Using HSE06+BSE in VASP 6.6.1, the refractive index at 589 nm with excitons of 16 crystals that contain magnesium is calculated one at a time until one comes to 2.56, within 0.03. These values were computed on structures that had already been relaxed with r2SCAN. For every candidate the mean atomic mass is already available, as shown in the following table.

| candidate | structure | mean atomic mass (u) |
|---|---|---|
| SrMgTi2O6 | Fm-3m | 30.37 |
| Ca3MgO4 | Pmmm | 26.07 |
| La2MgSiO6 | R-3 | 42.62 |
| MgBeC4 | Cmmm | 13.56 |
| MgTe | R3m | 75.95 |
| MgZn3O4 | Pmmm | 35.56 |
| MgSiO3 | Cmcm | 20.08 |
| MgSe | zinc blende | 51.64 |
| MgZrTiO5 | Cmc2_1 | 30.42 |
| MgIn2O4 | spinel | 45.42 |
| Mg3Cd2O5 | Immm | 37.77 |
| MgSO4 | Cmcm | 20.06 |
| CaMgSn2O6 | R3 | 39.78 |
| Mg6SeS5 | P-62m | 32.09 |
| Mg3ZnSe4 | P-43m | 56.77 |
| Mg3CdSe4 | P-43m | 62.65 |

What helps here is that, for crystals that contain magnesium, earlier results show a higher mean atomic mass mostly going with a higher refractive index at 589 nm with excitons. I picked candidates on that basis.

I started with CaMgSn2O6, which gave 2.04.

That is too low, so the next candidate has a higher mean atomic mass: Mg3CdSe4, with 62.65 u. It gave 2.55.

That matches the target of 2.56 within the tolerance, so this is the crystal I was looking for. It took two runs to find it.